Tuning the mean nearest-neighbour distance of W3Si4Ge2 (Cm) through the pressure

We look for the pressure that brings the mean nearest-neighbour distance of W3Si4Ge2 (Cm) to 2.6197 Å, with a tolerance of 0.0010 Å. The calculations use PBE as implemented in Quantum ESPRESSO 7.5. We can run calculations at 0, 2, 4 and 8 GPa, and at no other settings.

We start at 4 GPa, which gives 2.6136 Å. It is well established that pressure usually brings the atoms closer together. With the current value too low, the sensible next choice is 2 GPa, and it yields 2.6200 Å.

This meets the tolerance, and the search ends here, having taken two runs in total. Between the runs, an interpolation suggests that 2.6197 Å is reached exactly at about 2.09 GPa.